The question is which pressure gives BaCaHfTiO6 (I-4) a minimum direct gap of 2.951 eV, allowing a deviation of 0.009 eV. I answer it with CP2K, at the optB88-vdW level. The structures used here had been relaxed beforehand with LDA, not with the method of the calculations themselves. The available settings are limited to 0, 2.5, 5, 7.5 and 10 GPa. No other settings can be run.

Beginning with 0 GPa, I get 2.902 eV. I began at an extreme setting, and the value came out too low. That leaves the settings on a single side, and of these I take 5 GPa next. The result is 2.998 eV.

A straight line through the last two runs reaches the target at about 2.6 GPa. The nearest setting available is 2.5 GPa, which gives 2.951 eV. This is within the tolerance, so I stop here.

For reference, here are all the runs described so far, in the order they were made.

| pressure (GPa) | minimum direct gap (eV) |
|---|---|
| 0 | 2.902 |
| 5 | 2.998 |
| 2.5 | 2.951 |